**Crystals of three elements: identification of a crystal with a target formation energy**

Target: a formation energy of −2.3773 eV/atom, within 0.0900 eV/atom. Candidates: 15 crystals of three elements. Method: r2SCAN in VASP 6.6.1, one candidate per run.

The following table lists the candidates with their mean atomic masses, which are known beforehand.

```
candidate  structure  mean atomic mass (u)
Cd3Te2Se        P3m1                 111.9
Zn5HgS6           Pm                  60.0
Al4RhIr3       Im-3m                  98.4
TiTa2C3        P-3m1                  74.3
PbClF       P6_3/mmc                  87.2
Ge4SnPb         P3m1                 102.7
Ge4Te3Se          Cm                  94.0
RuSi3O8         Immm                  26.1
SiGeO4          Ima2                  27.5
NbMoS3        P2_1/m                  57.0
Al2SbAs       P4/mmm                  62.7
LiRhO2          R-3m                  35.5
InNiSn        I4/mmm                  97.4
SrSnS2        P2_1/c                  67.6
CuPdSn2           R3                 101.8
```

Among crystals of three elements, a higher mean atomic mass has mostly been found together with a higher formation energy in earlier results. This trend is used to select candidates.

The search starts with Ge4Te3Se, which gives −0.0607 eV/atom.

Above target. Next is SiGeO4, with a lower mean atomic mass (27.5 u). Result: −2.3563 eV/atom.

This is the required crystal. The search is complete after two runs.